How to find the biaxial strain in the (110) plane that gives AlP (zinc blende) a wanted minimum direct gap

Our question is simple to state: what biaxial strain in the (110) plane brings the minimum direct gap of AlP (zinc blende) to 3.85 eV, to within 0.02 eV? Calculations with G0W0@LDA in ABINIT will tell us. The geometry of each crystal comes from an earlier relaxation with PBE, a separate method. Runs are available at -0.8, 0, +0.8 and +1.6 % and at no other settings.

A first calculation at +1.6 % yields 3.45 eV.

The value from the first run, made at the end of the range, is too low. The remaining settings all lie on one side, so 0 % comes next. It yields 3.81 eV.

We moved in the right direction, just not far enough. At -0.8 % we get 3.86 eV.

That result is close enough to 3.85 eV, and we can stop.